We search 9 crystals that contain nitrogen for a minimum direct gap of 1.33 eV, within 0.10 eV. Each candidate needs its own calculation. These use revTPSS in VASP 6.6.1. The atomic positions and cells had already been relaxed with r2SCAN.

The following table gives the known mean atomic mass of every candidate.

```
candidate,mean atomic mass (u)
KNO3 (R3m),20
AgNO3 (R3m),34
NaNO3 (R3m),17
Zn3SiGe2N6 (C2/m),38
Sc2Ga2InN5 (R3m),41
ScIn2BN4 (C2/m),43
Sc4GaIn2N7 (I4mm),41
Zr3Sn3N8 (R3),53
LiNO3 (R3m),14
```

Among crystals that contain nitrogen, a higher mean atomic mass mostly goes with a smaller minimum direct gap. This is known from earlier results. It guides the choice of candidates.

First comes Sc4GaIn2N7. The calculated minimum direct gap is 0.34 eV.

Too low. We move to a lower mean atomic mass and choose AgNO3 (34 u). The result is 2.35 eV.

A linear estimate from the last two results points to a mean atomic mass near 38 u. The closest remaining candidate is Zn3SiGe2N6 (38 u). The result is 1.30 eV.

The tolerance is met. We have found the crystal we were looking for.